Tuning the density of CeO2 (fluorite) by varying the strain along [111] under uniaxial stress

Using VASP 6.6.1 with PBE, we search for the strain along [111] under uniaxial stress at which the density of CeO2 (fluorite) equals 7.008 g/cm³ within 0.005 g/cm³. Calculations can only be run at the following settings: 0, +1.5, +3 and +4.5 %.

We start at +1.5 %, which gives 6.980 g/cm³.

The current value is too low, and stretching a crystal usually lowers its density. This points towards 0 %, where the result is 7.009 g/cm³.

The target of 7.008 g/cm³ is met within the tolerance, and the search ends here.

An interpolation between the runs suggests that the value would be exactly 7.008 g/cm³ at roughly +0.05 %.